We want to know the pressure for which the band gap of Si2GeN4 (Pm) comes to 3.948 eV within 0.040 eV. Calculations with PBE+D3, carried out in GPAW 26.7.0, will tell us. The crystal structures used here had been relaxed beforehand with PBE. The set of possible settings is fixed: runs can be made at 0, 5, 10 and 20 GPa, but not at any other value.

As a starting point we take 0 GPa, and the result is 3.460 eV. Run one took an extreme setting and fell short. Settings on one side are all that is left. Trying 5 GPa gives 3.715 eV. A linear estimate from the last two runs puts the target at roughly 9.6 GPa. The nearest setting available is 10 GPa, which gives 3.931 eV. Since the value now falls within the tolerance, no further runs are needed, and the search finishes after three runs.